At which strain along [010] under uniaxial stress does the uniaxial stress of Cs2PdI2F4 (C2/m) come to -0.09 GPa, within a tolerance of 0.02 GPa? To answer this, a series of PBE calculations was run in GPAW. Calculations are available only at -1, -0.5, +0.5 and +1 %, so the answer can be given only in terms of these settings.

The first setting tried is +1 %, which gives 0.21 GPa. The present value is too high. Given that more stretching needs more tensile stress, the appropriate step is towards -0.5 %, and the run at that setting returned -0.10 GPa.

Since this agrees with the target of -0.09 GPa within the tolerance, no further runs are needed. By interpolation between the runs, a value of exactly -0.09 GPa corresponds to a setting of about -0.452 %.